This search looked for a crystal among 10 crystals that contain sodium with an effective electron mass of 0.38 mₑ, within 0.02 mₑ. The effective electron mass was computed one candidate at a time, with LDA in Quantum ESPRESSO 7.5.

For each candidate, the band gap was known from earlier calculations. The values were as follows.

| candidate | band gap (eV) |
|---|---|
| Na6Cr2BrClO8 (P4mm) | 2.7 |
| Na2Se (antifluorite) | 2.0 |
| NaAlSeS (R3m) | 1.6 |
| NaGe3P3 (Pmc2_1) | 0.9 |
| NaSbTe2 (R-3m) | 0.7 |
| Na4SiGeO6 (Cm) | 3.5 |
| Ba3NaBiO6 (R-3c) | 2.1 |
| NaLiO (P6_3/mmc) | 3.4 |
| NaICl2 (R-3m) | 1.9 |
| Na2PdC2 (P-3m1) | 0.7 |

Earlier results showed a trend for crystals that contain sodium: those with a larger band gap mostly had a larger effective electron mass. This guided which candidate was tried. The first candidate was Na6Cr2BrClO8, with a calculated effective electron mass of 2.37 mₑ. This was too high, so a crystal with a smaller band gap was chosen next: NaSbTe2, whose band gap was 0.7 eV. It gave 0.13 mₑ. From a straight line through the last two results, the target corresponded to a band gap of about 0.9 eV. Among the candidates left, NaGe3P3 was nearest at 0.9 eV. Its result was 0.37 mₑ. This was the crystal that was being looked for, so the search ended.